At what strain along [100] under uniaxial stress does the effective hole mass of Sc5GaIn2N8 (Cm) reach 0.724 mₑ, to within 0.005 mₑ? This is answered with a series of PBEsol calculations in VASP 6.6.1. Only the settings -0.75, 0, +0.75 and +1.5 % are available for runs in this workflow.

The search begins with a run at 0 %. The result is 0.759 mₑ. Too high. A single run cannot indicate the direction of change, so we try -0.75 % next, which gives 0.829 mₑ. The value has moved further from the target, so the search continues on the other side, at +0.75 %. The result is 0.741 mₑ. The change was in the right direction but too small, so we go further, to +1.5 %, which yields 0.724 mₑ. This lies within the tolerance, so the search ends.

A complete list of the runs, in chronological order, is given below.

```
strain (%)  hole mass (mₑ)
0                    0.759
-0.75                0.829
0.75                 0.741
1.5                  0.724
```